### Screening crystals that contain tellurium for a chosen volume per atom

Among 9 crystals that contain tellurium, one with a volume per atom of 19.0 Å³, within 0.6 Å³, is sought. Candidates are calculated one at a time with SevenNet-0 in SevenNet.

Already known for each candidate is the mean atomic mass, listed as follows.

```
candidate      structure  mean atomic mass (u)
Sc2BiSbTe4Se2         Pm                108.90
AgInTe2            I-42d                119.47
Zn4TeSe2S           Amm2                 72.39
Bi4TeSO4            Cmmm                105.96
ZnCdTeSe            Pmm2                 96.09
Cu2HgGeTe4         I-42m                113.84
Co3Sn2Te2           R-3m                 95.63
Ba2TeO              R-3m                104.56
YTeO                Cmce                 77.50
```

The choice is guided by earlier results for crystals that contain tellurium, in which the volume per atom is mostly larger where the mean atomic mass is higher. For Cu2HgGeTe4, the first candidate, the volume per atom comes out as 29.6 Å³. Since the result lies above the target, the next candidate should have a lower mean atomic mass. The choice is Co3Sn2Te2 (95.63 u), giving 18.7 Å³. This crystal matches the target, and the search ends here.